## Which pressure brings MgAg (CsCl type) to the wanted lattice parameter a

To find the pressure at which the lattice parameter a of MgAg (CsCl type) comes to 3.2135 Å (within 0.0050 Å), I did a series of r2SCAN+rVV10 calculations with VASP 6.6.1. Runs are possible at 0, 2, 4, 6 and 8 GPa and at no setting in between.

First I tried 0 GPa and got 3.2842 Å. With the current value too high, and given that pressure usually shortens the lattice parameters, the sensible next step was 4 GPa. It produced 3.2322 Å. Going by a straight line through the last two points, about 5.4 GPa should hit the target. The nearest setting, 6 GPa, gave 3.2101 Å. Since that falls inside the tolerance, no further runs were needed. In total it took three runs.